**Finding the biaxial strain in the (0001) plane that gives WN (WC type) the wanted Fermi velocity**

The task is to find out at which biaxial strain in the (0001) plane the Fermi velocity of WN (WC type) equals 7.186 ×10⁵ m/s, within 0.020 ×10⁵ m/s, using calculations with PBEsol in VASP. We can only run the calculations at the following settings: -1.6, -0.8, 0, +0.8 and +1.6 %. Values in between are not available.

For a start, we try −1.6 %, which gives 7.442 ×10⁵ m/s.

Here is what we know so far: the first run used the end of the range, and its value is too high. The remaining settings all lie on one side of it. Trying −0.8 % next, we get 7.303 ×10⁵ m/s.

If we draw a straight line through the last two results, it hits the target at about −0.13 %. We run the nearest available setting, 0 %, and get 7.194 ×10⁵ m/s.

We have hit the target of 7.186 ×10⁵ m/s closely enough, so no more runs are needed. In total the search took three runs.